# Choosing one of the crystals of space group P1 by its band gap

The question here was which of the 9 crystals of space group P1 reaches a band gap of 3.44 eV to within 0.10 eV. I used rSCAN in VASP and calculated the candidates one after the other. The crystal structures used here had already been relaxed with PBEsol. Since the mean atomic mass was already available for all candidates, I collected it in this table.

| candidate | mean atomic mass (u) |
|---|---|
| Al5InAs3P3 | 47 |
| Al5In3O12 | 34 |
| Cd10Hg2Te10SeS | 121 |
| In5SbAs3P | 95 |
| Mg6Zn4CdHgO12 | 38 |
| AlIn3Bi2P2 | 106 |
| Ga2In4Sb3AsP2 | 92 |
| In10SbAs6P3 | 91 |
| Mg4Si2GeSnO12 | 27 |

My choice was guided by a trend in earlier results for crystals of space group P1: those with a higher mean atomic mass mostly have a smaller band gap. The search started with In5SbAs3P, whose band gap turned out to be 0.20 eV. To bring the result up, I went to Mg4Si2GeSnO12, which has a lower mean atomic mass (27 u). Its result was 3.46 eV. That meets the target of 3.44 eV within the tolerance, so this is the crystal I wanted, found after two runs.